A screen of crystals of space group R-3m for a chosen maximum atomic spin moment

Which of 10 crystals of space group R-3m has a maximum atomic spin moment of 1.805 μB, within 0.040 μB? We calculate the maximum atomic spin moment with PW91 in FLEUR, one candidate at a time. These calculations start from structures relaxed with PBEsol.

From earlier calculations, the density of states near the Fermi level of each candidate is known:

```
candidate  DOS within 0.2 eV of the Fermi level (states/eV per atom)
Fe2NiCu                                                        0.848
CoCu5                                                          0.965
Ga2Fe3Mo3                                                      0.710
Mn3ZnO4                                                        0.419
Co3Pd                                                          1.110
Fe2SeO                                                         0.851
Fe3Mo3Sn2                                                      0.778
Fe2NiPt                                                        0.874
Fe2NiRu                                                        1.167
FeCu                                                           0.885
```

Earlier results for crystals of space group R-3m give a useful rule. A higher density of states near the Fermi level mostly comes with a smaller maximum atomic spin moment. So the density of states near the Fermi level guides the choice.

For Fe2NiPt, the first candidate, the maximum atomic spin moment is 2.729 μB. The result is above the target. Next: a crystal with a higher density of states near the Fermi level, namely Co3Pd (1.110 states/eV per atom). Result: 1.797 μB. Done. Co3Pd has 1.797 μB, close enough to 1.805 μB. In total: two runs.